# Progress on matching a set gap between filled and empty levels among point defects in crystals that contain indium

The question for this part of the work was which of 9 point defects in crystals that contain indium reaches a gap between filled and empty levels of 1.099 eV, within 0.080 eV. We answered it with HSE06 calculations in the unnamed plane-wave code, one candidate after another. Earlier calculations have already given the distance to the site's neighbours for every candidate, and these values are collected in the following table.

\begin{tabular}{lrrr}
\hline
candidate & crystal structure & defect & mean distance to neighbours (Å) \\
\hline
InAg2BSe4 & I-4 & Ti-doped, cell of 32 atoms & 2.487 \\
InCdAgSe3 & Cm & Au-doped, cell of 36 atoms & 2.664 \\
In2Si2O7 & C2/m & Zn-doped, cell of 33 atoms & 2.151 \\
InO & I4/mmm & 25\% Pb & 2.300 \\
CrIn2TeO8 & Cmmm & F-doped, cell of 24 atoms & 2.004 \\
In2Ag2Se3S & C2 & Ge-doped, cell of 32 atoms & 2.492 \\
InCuTe2 & I-42d & Br-doped, cell of 32 atoms & 2.926 \\
GaInTe2 & I4/mcm & 6.25\% S & 2.297 \\
Ba2In2O5 & Ima2 & Se-doped, cell of 36 atoms & 2.518 \\
\hline
\end{tabular}

Since earlier work on point defects in crystals that contain indium found that a larger distance to the site's neighbours usually accompanies a smaller gap between filled and empty levels, the candidates were chosen with this in mind.

The search opened with Au-doped InCdAgSe3, which gave 0.000 eV. With the value below the target, we moved to InO with 25% Pb, whose distance to the site's neighbours of 2.300 Å is smaller, and found 0.000 eV. That was lower than wanted, so the search continued with F-doped CrIn2TeO8, which has a smaller distance to the site's neighbours at 2.004 Å. Its result was 2.026 eV. The last two results, joined by a straight line, suggest a distance to the site's neighbours of about 2.139 Å. The nearest remaining candidate is Zn-doped In2Si2O7 (2.151 Å), for which we found 1.153 eV. This is the crystal that was sought, so the search ended here after four runs.